Aim: find which of 13 crystals of four elements reaches an effective electron mass of 1.305 mₑ, give or take 0.050 mₑ. Method PBE, program VASP, one crystal at a time. Table of band gap for the candidates, taken from earlier calculations:

| candidate | structure | band gap (eV) |
|---|---|---|
| MoGeH2O6 | R-3 | 1.521 |
| Cd5Te2Se2S | Cm | 0.383 |
| Cd5TeSeS3 | Imm2 | 0.449 |
| ScGaSnO5 | P2/m | 2.082 |
| SrLiB3S6 | Cc | 2.889 |
| Lu2ScInN4 | R3m | 0.936 |
| Mg7Te2Se2S3 | Imm2 | 1.863 |
| LaHf2CuO6 | P4/mmm | 0.802 |
| Zr2HfGeO8 | Imm2 | 2.117 |
| Si5GeSnC5 | R3 | 1.603 |
| Zr2As3PS12 | Pm | 0.959 |
| RbAgIBr | R3m | 2.097 |
| LaY2ScO6 | Cm | 3.333 |

Earlier results for crystals of four elements show that those with a larger band gap mostly have a larger effective electron mass. I use this to choose the next candidate. Run 1 is ScGaSnO5, giving 0.355 mₑ. Too low, so next a crystal with a larger band gap: LaY2ScO6, at 3.333 eV. It gives 1.293 mₑ. LaY2ScO6 meets the target with 1.293 mₑ, after two runs.